**Finding the thickness of a film with (11-20) faces that gives CdHgTeSe (P3m1) the electron affinity we want**

Here is how I looked for the thickness of a film with (11-20) faces that brings the electron affinity of CdHgTeSe (P3m1) to 4.16 eV, within 0.04 eV. All runs used HSEsol in the unnamed plane-wave code. For the geometries, I used structures relaxed with PBE. The setup allows runs at 4.5, 6.8, 9.1 and 11.4 Å, but not at any other setting.

At 6.8 Å, the first result was 3.93 eV. The value was below the target, so I added a run at 4.5 Å to see the direction. That gave 3.51 eV. The step moved away from the target, so the next run was at 9.1 Å, on the other side, giving 4.15 eV. The target is met at 9.1 Å, with 4.15 eV, and the search took three runs.